### Protocol: setting the net spin moment per atom of Mn2SiGe (P2_1) through the biaxial strain in the (001) plane

The question here is which biaxial strain in the (001) plane gives Mn2SiGe (P2_1) a net spin moment per atom of 1.15 μB, to within 0.01 μB. Calculations with HSE06, run in the unnamed plane-wave code, are used to answer it. Lattice and atomic positions were taken from an earlier relaxation carried out with PBEsol. Calculations are available only at the following settings: -1.6, -0.8, 0, +0.8 and +1.6 %.

At 0 %, the starting point, the calculation gives 1.21 μB.

The result exceeds the target. With only one run the direction is unclear, so +1.6 % is tried as a second point and gives 1.24 μB.

The value moved away from the target. We therefore go to the other side, to −1.6 %, and obtain 1.15 μB.

That is within the tolerance, and no further run is needed.